Calculations with LDA in CP2K locate the pressure that brings the mean nearest-neighbour distance of CaO (rock salt) to 2.34 Å, within 0.01 Å. The computed data cover only the settings 0, 4, 8, 12 and 16 GPa.

Run one, at 0 GPa, gives 2.37 Å. The result is too high, and because pressure usually brings the atoms closer together, the correction points toward 4 GPa. The run there gives 2.34 Å. As this lies within the tolerance, no further runs are needed. The search took two runs.